Aim: find the biaxial strain in the (001) plane at which the volume per atom of WMoO6 (P4/mmm) reaches 14.14 Å³, within 0.02 Å³. Calculations with PBE in VASP answer this. The choice of setting is limited to 0, +0.5, +1 and +1.5 %.

Start at 0 %. The run gives 14.01 Å³. Result so far: too low. From physics, stretching a crystal usually gives it more volume. The search therefore continues with +1 %, which gives 14.27 Å³.

A straight line through the last two runs reaches the target at about +0.50 %. The nearest available setting is +0.5 %. It gives 14.14 Å³. This is close enough. The search stops.